# Selecting a crystal by longitudinal speed of sound from a set of crystals that contain selenium

In this exercise we search among 15 crystals that contain selenium for one whose longitudinal speed of sound is 3.059 km/s within 0.100 km/s. Each candidate is calculated in turn with PET-MAD-S 1.6 in UPET.

The table below gives the mean atomic mass of each candidate, which is known in advance.

```
candidate	mean atomic mass (u)
CdCu2SiSe4 (Aem2)	72.93
Cd5HgTe4Se2 (P3m1)	119.25
ZnGa4CdSe8 (C2)	77.75
Zn3Be2SeS4 (I-4m2)	42.14
Sn4Se5S3 (Cm)	80.49
Cd2Hg2SeS3 (Pmm2)	100.14
Mg6TeSe3S2 (P3m1)	47.87
Be3CdSeS3 (Amm2)	39.32
Cu2GeSe2S (Imm2)	64.95
MgCdSe2 (P-4m2)	73.66
Mg6Te5Se (Cm)	71.90
KSbSe2 (P2/c)	79.70
HfSiSe (P4/nmm)	95.18
ZnCu2PbSe2S2 (Fmm2)	77.72
Ge4SeS7 (R3m)	49.49
```

Earlier results for crystals that contain selenium show that mean atomic mass and longitudinal speed of sound mostly move in opposite directions, so that a higher mean atomic mass tends to go with a smaller value of longitudinal speed of sound. We use this to guide the choice among the candidates. Beginning with ZnCu2PbSe2S2, we find 4.033 km/s. We are above the target and therefore move to a higher mean atomic mass. For Cd2Hg2SeS3, at 100.14 u, we find 3.391 km/s. From a linear estimate through the last two results, the target should lie at a mean atomic mass near 111.73 u. Of the candidates still open, Cd5HgTe4Se2 at 119.25 u is nearest. It gives 3.019 km/s. We have therefore found the crystal we were looking for, after three runs in total.